Locating the pressure at which Co2Cu4PdPt (P4mm) reached the desired maximum atomic spin moment

The question was at which pressure the maximum atomic spin moment of Co2Cu4PdPt (P4mm) would reach 1.692 μB, within 0.005 μB. Calculations with PBE in GPAW were used to answer it. No settings other than 0, 5, 10 and 15 GPa could be used for the runs.

At 0 GPa, the first calculation yielded 1.789 μB. The first run used the extreme setting at one end of the available range, and its value was already too high. Only settings on one side of it could therefore bring the value down, and the next run used 5 GPa, which gave 1.754 μB. A straight line through the last two runs reached the target at about 13.9 GPa. The nearest available setting was 15 GPa, which gave 1.692 μB. The result was therefore close enough to the target of 1.692 μB, and no further runs were made.